I searched for the share of Cr replaced by Ru at which the calculated lattice parameter c of TaCrN (P4/nmm) equals 7.95 Å within 0.03 Å. All runs used r2SCAN in the unnamed plane-wave code. I could run the calculations only at the following settings: 0, 25, 50, 75 and 100 %.

The starting point was 50 %, where the value came out as 7.57 Å. The result lay below the target, and with only one run the direction was unclear. A run at 25 % gave 7.46 Å. Moving in that direction increased the distance from the target, so the next setting was 75 %, on the other side. It gave 7.75 Å. Going further in the same direction, to 100 %, gave 7.94 Å. This is within the tolerance, so the search ended there after four runs.